Finding the strain along [010] under uniaxial stress that gives GeSn3O8 (Cmmm) a chosen density

The question is which strain along [010] under uniaxial stress brings the density of GeSn3O8 (Cmmm) to 6.760 g/cm³, within 0.010 g/cm³. Calculations with rigid-ion Morse in LAMMPS 22 Jul 2025 answer it. Runs are possible only at -1, 0, +1 and +2 %.

At +1 %, the first result is 6.782 g/cm³. The value so far is too high. It is known that stretching a crystal usually lowers its density. This points to +2 %. The run there gave 6.734 g/cm³. Settings +1 % and +2 % are neighbours. Their results enclose 6.760 g/cm³. Neither is within the tolerance. The nearest result belongs to +1 %: 6.782 g/cm³. A linear estimate gives about +1.5 %.